### Finding the biaxial strain in the (001) plane that gives MgZn2O3 (Cmc2_1) the wanted strain normal to the plane

At which biaxial strain in the (001) plane does the strain normal to the plane of MgZn2O3 (Cmc2_1) reach 1.4 %, within 0.3 %? We answer this with calculations using PET-MAD-S 1.6 in UPET 0.3.1. Only the settings -3, -1.5, +1.5 and +3 % can be used for the runs, so we have to pick from this list.

The first run, at +1.5 %, gives -1.7 %.

So far the value is too low. Here some physics helps: a crystal that is stretched in a plane usually gets thinner across it. Following that, we try -1.5 % and get 1.5 %.

We have hit the target of 1.4 % closely enough, so no more runs are needed. In total the search took two runs.